Goal: find the biaxial strain in the (001) plane at which the volume per atom of Nb2Re2TeSe7 (Pm) reaches 21.572 Å³, within 0.090 Å³. Calculated with PBE+D3(BJ) in VASP 6.6.1. We can compute at -3, -1.5, 0, +1.5 and +3 % and at no other settings.

Initial setting 0 %. Got 20.683 Å³.

Value too low at this point. Stretching a crystal usually gives it more volume, so we try +1.5 % next. The run gives 21.135 Å³.

By a straight line through the last two points, the target lies at about +3.0 %. The run at +3 %, the closest setting available, gives 21.600 Å³.

That is within the tolerance. We stop here.